At what strain along [001] under uniaxial stress does the volume per atom of ZrTiO4 (Cmmm) come to 11.92 Å³, give or take 0.01 Å³? This search answers the question with MACE-MPA-0 calculations run in MACE. Runs are available at -1.5, 0, +1.5 and +3 % and at no other settings.

We begin at 0 % and obtain 11.98 Å³.

The value obtained so far is too high. Since stretching a crystal usually gives it more volume, the next run uses -1.5 %, which gives 11.92 Å³.

With this result inside the tolerance, we stop after two runs.